Finding the biaxial strain in the (001) plane at which CuW (P4/mmm) reaches a given density of states near the Fermi level

I looked for the biaxial strain in the (001) plane at which the density of states near the Fermi level of CuW (P4/mmm) comes to 0.62 states/eV per atom, within 0.01 states/eV per atom, using PBEsol in VASP. Settings other than -3, -2, -1 and 0 % cannot be run.

Run one, at 0 %: 0.77 states/eV per atom.

With the first run at the limit of the range giving a value that was too high, every remaining setting lies on one side of it. Next in line was -2 %, which gave 0.67 states/eV per atom.

Drawing a straight line through the last two results puts the target near -3.0 %. I ran the nearest setting, -3 %, and got 0.62 states/eV per atom.

The result is within the tolerance. The search is finished after three runs.